Strain along [1-100] under uniaxial stress and the transverse strain of In8As7P (R3)

For In8As7P (R3), we look for the strain along [1-100] under uniaxial stress at which the transverse strain equals -0.18 % within a tolerance of 0.04 %. The answer is found by running PBE calculations in VASP at several settings. Runs can be carried out at -1.5, -0.75, +0.75 and +1.5 % and at no other settings.

The initial run is made at -0.75 % and gives 0.22 %.

The result up to here was too high. Given that a crystal that is stretched in one direction usually shrinks across it, the appropriate next setting was +0.75 %, and it gave -0.21 %. With this the search was complete, since the result is within the tolerance.